Question: at which pressure does the density of Ti3V2CN4 (R3m) reach 5.653 g/cm³, within 0.010 g/cm³? We answer this with SevenNet-l3i5 calculations in SevenNet. The list of possible settings is fixed: 0, 3, 6, 9 and 12 GPa. Runs at other settings are not possible.

The search begins at 0 GPa, with a result of 5.589 g/cm³. So far the result is too low. From physics, pressure raises the density. The next setting is chosen on the side this points to. 6 GPa gives 5.706 g/cm³. From a linear estimate, the target lies at about 3.3 GPa. We pick 3 GPa, the nearest available setting, and get 5.648 g/cm³. That is within the tolerance of the target. The search ends here.